# Finding the pressure at which VWO5 (I4mm) reaches a wanted lattice parameter c

For VWO5 (I4mm), we ask which pressure gives a lattice parameter c of 8.8932 Å, with a tolerance of 0.0100 Å, and answer it with PBEsol runs in SIESTA 5.4.2. Runs can be performed at 0, 1.5, 3 and 4.5 GPa, but not at any intermediate setting.

At 1.5 GPa, the first result is 8.8137 Å. The result so far is too low. Since pressure usually shortens the lattice parameters, we move to 0 GPa, which gives 8.8885 Å. The result falls within the tolerance, and no further runs are needed.